Our task is to find the biaxial strain in the (111) plane for which the volume per atom of SiC (zinc blende) comes to 10.150 Å³, allowing a deviation of 0.030 Å³. The calculations are done with PET-OMAD-S in UPET 0.3.1. Runs were not possible at arbitrary settings. We could use -1, 0, +1 and +2 % and no others.

We begin at 0 % and obtain 10.346 Å³.

The result so far is too high. Since stretching a crystal usually gives it more volume, the next setting should lie on the side that corrects this, so we ran -1 %, which gave 10.166 Å³.

This meets the target within the tolerance, and the search stops here. All together, two runs were made.